The aim is to find the strain along [0001] under uniaxial stress that brings the density of CoAg (R-3m) to 9.66 g/cm³, to within 0.01 g/cm³. Calculations use EAM in LAMMPS 22 Jul 2025. Runs can only be done at 0, +0.75, +1.5 and +2.25 %.

First, at 0 %: 9.69 g/cm³. So far the result is too high. Given that stretching a crystal usually lowers its density, +1.5 % is the natural next step, and it gives 9.62 g/cm³. A straight line through the last two runs reaches the target at about +0.64 %. The nearest available setting is +0.75 %, which gives 9.66 g/cm³. Since this falls within the tolerance, no further run is needed.

The following table gives each run in turn, from first to last.

| strain (%) | density (g/cm³) |
|---|---|
| 0 | 9.69 |
| 1.5 | 9.62 |
| 0.75 | 9.66 |